**Tuning the work function of TiTaCN (R3m) through the thickness of a film with (11-20) faces**

The question was at which thickness of a film with (11-20) faces the work function of TiTaCN (R3m) reached 3.947 eV, within 0.007 eV. We answered it with PBEsol calculations in VASP. The answer had to come from runs at 4.6, 6.1, 7.7 and 9.2 Å. Those were the only settings allowed.

At 6.1 Å, the first run gave 3.928 eV. The value lay below the target. One run could not tell us which way to move. At 7.7 Å, we got 3.688 eV.

We had gone the wrong way. We turned back and ran at 4.6 Å. It gave 3.946 eV. This lay within the tolerance of the target, so we stopped.

The table below lists all runs in the order they were made.

```
thickness (Å)  work function (eV)
6.1                         3.928
7.7                         3.688
4.6                         3.946
```